Suppose we want a crystal with an ionisation energy of 6.09 eV, give or take 0.06 eV, among 13 films that contain selenium. We calculate the ionisation energy of the candidates one by one with PBE, using CP2K. Before these calculations, the structures had been relaxed with another method, PBEsol. For each candidate, the band gap is known from previous calculations. These values are collected here.

```
candidate           crystal structure                     film  band gap (eV)
Sn2Sb2Te4Se(010)                   Cm                   12.2 Å            0.3
OsSe2(001)                       Pa-3                    5.9 Å            0.2
Cd4Te2SeS(010)                     Cm                   11.0 Å            1.3
Zr5Si5Se4O16(001)                   –  13 Å, Se at the surface            0.4
Sn3TeSe3S2(110)                     –   8 Å, Te at the surface            0.4
InCuSe2(110)                    I-42d                    8.2 Å            0.7
Cs2Pt3Se2S2(110)                 Fmm2                    5.6 Å            0.3
Na3PSeS3(001)                       –  14 Å, Se at the surface            2.2
BaSeO3(010)                    P2_1/m                   11.3 Å            3.5
Pb5Te4Se(110)                  I4/mmm                    9.6 Å            0.6
Zn2SeS(11-20)                     R3m                    5.8 Å            2.2
Mg5Zn5Se6O4(11-20)                  –   10 Å, O at the surface            1.8
TiSnSe4(110)                     Imma                   10.4 Å            0.5
```

Earlier results for films that contain selenium show that those with a larger band gap mostly have a higher ionisation energy. We used this to guide our choice of candidates.

1. The calculation for Cd4Te2SeS(010), the first candidate, gives 5.39 eV.
2. This is too low, so we next take a crystal with a larger band gap: Na3PSeS3(001), whose band gap is 2.2 eV. It gives 5.78 eV.
3. That lies below the target, so we move to BaSeO3(010), which has a larger band gap of 3.5 eV. The calculation gives 6.09 eV.

This crystal fulfils the target of 6.09 eV. It is the one we were looking for, found after three runs.